Using PET-OMAD-S in UPET, we look for the biaxial strain in the (0001) plane at which Re (hcp) has a minimum optical phonon frequency of 135 cm⁻¹, give or take 1 cm⁻¹. Calculations are only available at the following settings: -2.4, -1.2, 0, +1.2 and +2.4 %.

The first run, at 0 %, gives 114 cm⁻¹.

The value is too low. With a single run we cannot yet tell the direction, so the next run is at -2.4 %, which gives 135 cm⁻¹.

That is within the tolerance, so the search stops here.